We search 10 crystals of three elements for a transverse speed of sound of 2.39 km/s, within 0.06 km/s. One candidate is calculated at a time, with PET-MAD-S 1.6 in UPET.

The table lists the mean atomic mass of each candidate. These values are already known.

| candidate | structure | mean atomic mass (u) |
|---|---|---|
| Ta2VC3 | Immm | 75 |
| ZrGe2N4 | R3m | 42 |
| Ti3TaSi4 | Pmmm | 55 |
| HfNbGe4 | F222 | 94 |
| NaSbN2 | I-42d | 43 |
| HfTi2C3 | I4/mmm | 52 |
| HfMoSi | P3m1 | 101 |
| TaNbN2 | P-3m1 | 75 |
| PtWMo2 | Amm2 | 143 |
| Al3In4As7 | C2 | 76 |

The search relies on a rule for crystals of three elements. From earlier results, those with a higher mean atomic mass mostly show a lower transverse speed of sound.

First we calculate TaNbN2. The transverse speed of sound is 3.95 km/s. Above the target, so we move to a higher mean atomic mass. PtWMo2 has 143 u and gives 2.43 km/s. This is the crystal the search looked for.